## A prescribed band gap for LiMgAs (half-Heusler) and the pressure required to reach it

It is asked at which pressure the band gap of LiMgAs (half-Heusler) reaches 1.72 eV, within 0.01 eV. The question is answered by calculations with HSE03 in VASP. The structures used here had previously been relaxed with PBEsol. The settings open to calculation are restricted to 0, 5, 10 and 20 GPa.

The first run, at 0 GPa, gives 1.80 eV. The first run was made at the outermost setting available, and the value it gave lies above the target. Only settings on one side therefore remain, and the next run is made at 5 GPa, which gives 1.72 eV. The deviation from the target of 1.72 eV is within the tolerance, so the search stops here, after two runs in all.